Using PBEsol in VASP, we searched for the biaxial strain in the (001) plane giving a minimum direct gap of 2.47 eV for Y3GeN3O2 (Fmm2), to within 0.01 eV. Runs were possible only at -0.75, 0, +0.75 and +1.5 %.

Starting at 0 %, we obtained 2.42 eV. The value was below the target, and the direction was not yet known, so we tried -0.75 % next. This gave 2.39 eV. Following a straight line through the previous two runs to about +1.25 %, we ran at the nearest setting, +1.5 %, and obtained 2.47 eV. It was within the tolerance, so the search stopped there.